## Screening crystals that contain tungsten for a target mean nearest-neighbour distance

The question addressed is which of 10 crystals that contain tungsten reaches a mean nearest-neighbour distance of 2.488 Å, within 0.020 Å. The mean nearest-neighbour distance is obtained candidate by candidate from PET-OMAD-S+D3(BJ) calculations in UPET. The following table gives the known mean atomic mass for every candidate.

```
candidate,structure,mean atomic mass (u)
WMoTe2S2,P3m1,99.85
CaWO4,I4_1/a,47.99
WO2,R3m,71.95
WMoSe3S,P3m1,91.46
WMo2Se4S2,Cm,83.97
NaInW2O8,P2,52.79
WTeS,Cm,114.50
Ba2CaWO6,I4/m,59.46
W3MoSe6S2,P3m1,98.78
WSnO5,Pm,54.65
```

For crystals that contain tungsten, earlier results indicate that the mean nearest-neighbour distance is mostly larger where the mean atomic mass is higher. This trend is used to choose the next candidate.

Starting with Ba2CaWO6, one obtains a mean nearest-neighbour distance of 2.122 Å.

The value is below the target. A higher mean atomic mass is therefore sought, and WMo2Se4S2 (83.97 u) is calculated next, giving 2.447 Å.

The last two results, joined by a straight line, point to a mean atomic mass of about 87.06 u. Calculation for the nearest remaining candidate, WMoSe3S with 91.46 u, returns 2.466 Å.

A straight line through the last two results puts the target at a mean atomic mass of about 100.13 u. Of the remaining candidates, WMoTe2S2 comes closest, at 99.85 u, and gives 2.523 Å.

Drawing a straight line through the two most recent results, one expects the target at a mean atomic mass of roughly 94.70 u. Among those left, W3MoSe6S2 (98.78 u) is nearest, and its result is 2.468 Å.

This crystal therefore meets the target of 2.488 Å, and the search concludes after five runs.